## Finding a target substitution energy among bismuth-doped crystals that contain carbon

Among 9 bismuth-doped crystals that contain carbon, we look for one with a substitution energy of 7.29 eV, within 0.20 eV. We calculate candidates one by one with PBEsol in VASP 6.6.1. From earlier calculations, each candidate has the following distance to the site's neighbours:

```
candidate,crystal structure,defect,mean distance to neighbours (Å)
Ta2WMo2C5,P3m1,"Bi-doped, cell of 40 atoms",2.415
TaNb2C3,P2/m,"Bi-doped, cell of 24 atoms",2.349
Si2Ge3C,P3m1,"Bi-doped, cell of 24 atoms",2.622
Nb2CN,P-3m1,"Bi-doped, +2% biaxial strain in the (0001) plane, cell of 36 atoms",2.416
NbW2CN2,P-6m2,"Bi-doped, −2.4% biaxial strain in the (0001) plane, cell of 24 atoms",2.349
Zr2Hf2C3N,R-3m,"Bi-doped, cell of 32 atoms",2.442
Si3Ge3SnC,Pmm2,"Bi-doped, cell of 32 atoms",2.696
HfTi2CN2,P-3m1,"Bi-doped, cell of 24 atoms",2.334
TaNbCN,R-3m,"Bi-doped, cell of 32 atoms",2.348
```

Earlier results on bismuth-doped crystals that contain carbon point to a trend: where the distance to the site's neighbours is larger, the substitution energy is mostly lower. This trend guides the choice.

1. We start with Bi-doped Si3Ge3SnC, whose substitution energy comes out at 0.66 eV.
2. That is too low, so we turn to a crystal with a smaller distance to the site's neighbours: Bi-doped TaNb2C3, with 2.349 Å. It gives 7.40 eV.

The result lies within the tolerance of the target, which makes this the crystal we seek.